The aim is to find the strain along [010] under uniaxial stress at which the band gap of Ta2O5 (Cmmm) reaches 2.209 eV within 0.004 eV. Each run uses PBE+rVV10L in VASP. The geometries used here come from an earlier relaxation with PBEsol. Only the settings 0, +0.8, +1.6 and +2.4 % are available for calculation.

The first run, at 0 %, gives 2.182 eV. At the starting setting, which lies at one end of the range, the value came out too low. All remaining candidates lie on one side of this setting. Of these, +1.6 % was run next. Its result is 2.241 eV. The last two runs, joined by a straight line, point to about +0.73 %. The closest available setting, +0.8 %, gives 2.211 eV. This result matches the target of 2.209 eV within the tolerance. The search ends here, after three runs.